## Searching crystals with the zinc-blende structure for a given transverse speed of sound

Here the search is over 9 crystals with the zinc-blende structure for a transverse speed of sound of 1.47 km/s, allowing 0.06 km/s. The calculations are done one at a time with Stillinger-Weber in LAMMPS 22 Jul 2025.

The mean atomic mass is already known for every candidate, as listed below.

| candidate | mean atomic mass (u) |
|---|---|
| GaN | 41.87 |
| CdSe | 95.69 |
| ZnS | 48.72 |
| HgTe | 164.09 |
| ZnSe | 72.18 |
| CdS | 72.23 |
| HgSe | 139.78 |
| HgS | 116.33 |
| ZnTe | 96.49 |

Among crystals with the zinc-blende structure, the earlier results show a trend: a higher mean atomic mass mostly comes with a lower transverse speed of sound. This tells us where to look.

First up is HgS, and its transverse speed of sound is 1.77 km/s. The value is above the target. A crystal with a higher mean atomic mass is needed, so I took HgSe (mean atomic mass of 139.78 u), and it gives 1.51 km/s. So HgSe is the answer, with 1.51 km/s. In total this needed two runs.